### Matching a wanted mean nearest-neighbour distance within crystals that contain lutetium

The goal is a crystal with a mean nearest-neighbour distance of 3.04 Å. A deviation of up to 0.04 Å is accepted. There are 14 crystals that contain lutetium to choose from. We calculate them one by one with PBEsol in VASP 6.6.1. The mean atomic mass of each candidate is already known. The table lists it.

| candidate | mean atomic mass (u) |
|---|---|
| LuBi (rock salt) | 192 |
| LaLuAl2O6 (Pm) | 46 |
| LuZrNO2 (Pmma) | 62 |
| LuW6Sn6 (P6/mmm) | 153 |
| LuPb2SbO6 (P4/mmm) | 81 |
| LuScInN3 (I4mm) | 63 |
| LuTaGe2O6 (P4/mmm) | 60 |
| LuGa3O6 (Cm) | 48 |
| LuMn6Sn6 (P6/mmm) | 94 |
| Lu3Mn3Ga2Si (P-6) | 95 |
| LuGa2BiO6 (P4/mmm) | 62 |
| Lu2NbVO8 (C2) | 52 |
| Lu4S3O3 (Pm) | 84 |
| LuScBiP (P2/m) | 115 |

Earlier results for crystals that contain lutetium show that those with a higher mean atomic mass mostly have a larger mean nearest-neighbour distance. This guides the choice of candidate.

For LaLuAl2O6, the first candidate, the mean nearest-neighbour distance is 1.94 Å. This is too low. So a crystal with a higher mean atomic mass is next: LuW6Sn6, with a mean atomic mass of 153 u. It gives 2.85 Å. A linear estimate from the last two results points to a mean atomic mass near 175 u. The closest remaining candidate is LuBi (192 u). Its result is 3.06 Å. This is the crystal that was looked for. The search took three runs.